To find the biaxial strain in the (11-20) plane at which ZnCdSeS (P3m1) attains a mean nearest-neighbour distance of 2.4998 Å, within 0.0020 Å, we performed a series of PBE calculations with CP2K. Since runs are possible only at -1.5, 0, +1.5 and +3 %, the answer is restricted to these values.

The search started from +1.5 %, which gives a value of 2.4889 Å.

It is known that stretching a crystal usually moves its atoms apart. As the current result was too low, this pointed to +3 % as the next setting, and the run there gave 2.4996 Å. This value lies within the tolerance, so the search was complete after two runs.